### Searching crystals of three elements for a target Fermi velocity

This page follows a search among 10 crystals of three elements for a Fermi velocity of 8.1 ×10⁵ m/s, within 0.2 ×10⁵ m/s. Each candidate gets its own RPBE calculation in VASP. All structures come from a prior relaxation with PBE.

Below, each candidate comes with its known mean atomic mass.

| candidate | structure | mean atomic mass (u) |
|---|---|---|
| MnAlAu2 | Heusler | 119.0 |
| Ni2SiGe | Pmm2 | 54.5 |
| InAu2Sn | F-43m | 156.9 |
| Ti2BrN | P-6m2 | 47.4 |
| GaCuTe2 | R-3m | 97.1 |
| Ti2AlAs | Imm2 | 49.4 |
| ZrMoN2 | P-6m2 | 53.8 |
| InCuPd | P3m1 | 94.9 |
| MoSiC2 | R3m | 37.0 |
| TiMoN2 | P3m1 | 43.0 |

Earlier results for crystals of three elements suggest a rule of thumb. If the mean atomic mass is higher, the Fermi velocity is mostly higher as well, and this steers the search.

For InAu2Sn, the first candidate, we get 11.2 ×10⁵ m/s. This is too high, so we move to a crystal with a lower mean atomic mass: MnAlAu2, with 119.0 u. It gives 8.0 ×10⁵ m/s. The search ends with MnAlAu2, which gives 8.0 ×10⁵ m/s.